### Finding the pressure that gives HfSn3F10 (Pmmm) a target minimum direct gap

Using PBE in VASP, we seek the pressure for which the minimum direct gap of HfSn3F10 (Pmmm) comes to 2.31 eV, allowing a tolerance of 0.01 eV. Because the runs could be performed only at 0, 3, 6, 9 and 12 GPa, the search for the wanted value is restricted to these settings.

The search opens with a run at 3 GPa, which gives 2.37 eV.

This is too high, and a single run does not show which way to go, so a second run is made at 0 GPa. It gives 2.41 eV.

The previous step moved away from the target, so we turn to 6 GPa, on the opposite side, which yields 2.34 eV.

From the last two runs, a linear estimate puts the target at roughly 8.6 GPa. At 9 GPa, the closest setting available, the result is 2.31 eV.

The value is therefore acceptable, and the search concludes after four runs in total.

For reference, the runs discussed so far are gathered below in the sequence in which they were performed.

```
pressure (GPa)  minimum direct gap (eV)
3                                  2.37
0                                  2.41
6                                  2.34
9                                  2.31
```